One candidate at a time, PET-OMat-S calculations in UPET 0.3.1 give the Debye temperature of 12 crystals that contain silicon, with the aim of reaching 272 K within 10 K.

For every candidate, the mean atomic mass is known in advance. The values are as follows.

| candidate | structure | mean atomic mass (u) |
|---|---|---|
| ZrFe6Si6 | P6/mmm | 46 |
| ZnSiSb2 | I-42d | 84 |
| Ni3Pt5Si6Ge2 | Pm | 92 |
| Ni4PtSi10 | Immm | 47 |
| GaFe6Si | R-3m | 54 |
| NiPdSiGe | Pmn2_1 | 66 |
| Cr2Co2SiGe | P-3m1 | 54 |
| Pd3Pt2RuSi3 | Pm | 99 |
| TiNiSi | P-62m | 45 |
| PdSi | CsCl type | 67 |
| ZrHf2Si3N8 | P1 | 46 |
| Si3Ge5 | P-43m | 56 |

Since earlier results for crystals that contain silicon show that those with a higher mean atomic mass mostly have a lower Debye temperature, the mean atomic mass of each candidate offered a guide to where its Debye temperature would lie.

1. The search starts with Cr2Co2SiGe, which gives a Debye temperature of 412 K.
2. With the value too high, a candidate with a higher mean atomic mass follows. ZnSiSb2, whose mean atomic mass is 84 u, gives 271 K.

This crystal is the one that was looked for, and the search ends after two runs.